This search concerns Mg4ZnCdO6 (P2/m). We want its lattice parameter b to come to 3.00 Å, within 0.01 Å, by choosing the pressure. Each setting is calculated with PBEsol in VASP. The calculations can be done only at 0, 4, 8, 12 and 16 GPa.

At 0 GPa, the first run gives 3.04 Å.

The result so far is too high. We know that pressure usually shortens the lattice parameters. So the next run uses 8 GPa. It gives 3.00 Å.

This result matches 3.00 Å within the tolerance. So the search is complete.